Using VASP 6.6.1 with r2SCAN, we search for the share of Be replaced by Zn at which the lattice parameter c of BeF2 (P6_222) equals 6.12 Å to within 0.06 Å. For this question, results are available only for 0, 33.3, 66.7 and 100 %.

We begin at 33.3 %, which gives 5.71 Å. That lies below the target. To see which direction helps, we add a run at 66.7 %, and obtain 6.16 Å. Since this falls within the tolerance, the search ends after two runs.